### Setting the volume per atom of YScAl2O6 (P2_1/c) by adjusting the pressure

Using PET-OMAD-S+D3(BJ) as run in UPET, calculations are performed for YScAl2O6 (P2_1/c) at several values of the pressure until its volume per atom lies within 0.020 Å³ of 10.885 Å³. The calculations are possible at the settings 0, 2.5, 5 and 7.5 GPa and at no others.

At 0 GPa, the first run gives a value of 11.057 Å³.

Pressure lowers the volume per atom, as is known from physics. With the current value too high, this fixes the side on which the next setting lies, and 2.5 GPa was therefore run. Its result was 10.880 Å³. The value now agrees with the target of 10.885 Å³ within the tolerance, and the search is complete after two runs.